For HfTi5N6 (C2/m), the question is which biaxial strain in the (100) plane brings the strain normal to the plane to 1.03 % within 0.10 %. Calculations with r2SCAN in the unnamed plane-wave code were used to find out. In practice, runs were possible at the following settings and no others: -2.4, -1.2, +1.2 and +2.4 %.

The first run, at +2.4 %, gives -1.12 %.
It is known that a crystal that is stretched in a plane usually gets thinner across it. As the result up to this point was too low, this pointed towards -1.2 %, which gave 0.54 %.
A linear estimate from the last two runs puts the target at roughly -2.3 %, so the next run was at -2.4 %, the closest setting available. It gives 1.06 %.
As this falls within the tolerance, no further runs were needed.